# Target uniaxial stress for FeCoNiPd (Pmmm): scan of strain along [010] under uniaxial stress

The uniaxial stress of FeCoNiPd (Pmmm) is to reach 3.0 GPa within 0.4 GPa. The strain along [010] under uniaxial stress needed is found by calculations with PBE in VASP. The available settings are limited to -3, -1.5, +1.5 and +3 %.

Run 1 at −1.5 %: −1.8 GPa. As more stretching needs more tensile stress, a value that is too low points to +3 %. That run gives 3.9 GPa.

The runs at −1.5 % and +3 % bracket the target. Next, +1.5 % between them, giving 1.9 GPa. The available settings cannot reach 3.0 GPa within tolerance. It falls between the results for the neighbours +1.5 % and +3 %, of which +3 % is nearer at 3.9 GPa. Linear interpolation suggests a setting of about +2.3 %.